### A target density of states near the Fermi level among crystals that contain niobium

We seek, among 13 crystals that contain niobium, a crystal whose density of states near the Fermi level equals 0.77 states/eV per atom to within 0.03 states/eV per atom. Each candidate is computed in turn with LDA in ABINIT. From earlier calculations, the volume per atom of every candidate is already known and is given in the following table.

| candidate | structure | volume per atom (Å³) |
|---|---|---|
| Nb3Sn | Pm-3n | 17.818 |
| NbC | rock salt | 10.862 |
| NbSi2 | P6_422 | 14.142 |
| TaNbNi2 | P4/mmm | 13.418 |
| TiNbC2 | P4/mmm | 10.322 |
| TaNbRu2 | P4/mmm | 15.244 |
| Nb3Rh | Pm-3n | 16.355 |
| NbAs | rock salt | 17.358 |
| NbP | WC type | 15.346 |
| TaNbMo2 | P4/mmm | 15.959 |
| TaNbMo2 | Heusler | 15.962 |
| TiNbMo2 | Heusler | 15.441 |
| NbVN2 | P-6m2 | 9.379 |

Among crystals that contain niobium, a larger volume per atom has mostly gone with a higher density of states near the Fermi level in earlier results. The choice of candidates follows this trend.

The first candidate, NbVN2, gives a density of states near the Fermi level of 0.17 states/eV per atom. Next is NbSi2, whose volume per atom of 14.142 Å³ is larger. Its result is 0.39 states/eV per atom. Since the value is too low, Nb3Rh is tried next, having a larger volume per atom of 16.355 Å³. It yields 0.79 states/eV per atom. This crystal is the one sought, and the search ends after three runs.